I looked among 15 crystals that contain barium for a formation energy of −2.7790 eV/atom, within 0.1000 eV/atom. The formation energy was calculated for one candidate after another, with PBEsol in GPAW.

The following table shows, for every candidate, the volume per atom known from earlier calculations.

```
candidate                  volume per atom (Å³)
BaSrTiSnO6 (I-4)                          12.94
BaFeO3 (cubic perovskite)                 11.93
BaSrZrHfO6 (Cm)                           14.10
Ba3Nb4Pb3S16 (C2/m)                       27.22
Ba2CuWO6 (I4/mmm)                         13.33
BaSrZr2O6 (Amm2)                          14.33
BaCaZr2O6 (Amm2)                          14.25
Ba3WO6 (R-3)                              18.27
BaHfAl2O6 (I-42m)                         10.73
BaAg2Pb (R-3m)                            28.66
BaCa2Sb2 (P-3m1)                          37.67
Ba2CoHgO4 (P4/mmm)                        17.40
BaSrTi2O6 (P4mm)                          12.28
Ba2Sn2Te3Se3 (Cm)                         33.54
Ba3PdO4 (I4/mmm)                          17.88
```

I relied on a trend seen in earlier results for crystals that contain barium: where the volume per atom is larger, the formation energy is mostly higher as well.

1. My first calculation was for BaCaZr2O6. The result is −3.3162 eV/atom.
2. The result lies below the target, so the next candidate was Ba3WO6, with a larger volume per atom of 18.27 Å³. Its result is −2.6857 eV/atom.

I therefore take this crystal as the answer to the search, after two runs in total.